Calculations with CHGNet 0.3.0+D3(BJ), performed in the chgnet package, are used to locate the share of S replaced by Sb at which ZrSnS4 (P3m1) has a distance to the site's neighbours of 2.72 Å, within 0.02 Å. Within this study, a crystal can be computed at 0, 2.78, 6.25 and 25 % only.

A first calculation at 25 % yields 2.97 Å.

With the extreme setting of the first run giving too high a result, every remaining candidate lay on a single side of it. Of these, 6.25 % was tried next, and the calculation returned 2.72 Å.

The value is acceptably close to 2.72 Å, and no further runs are required.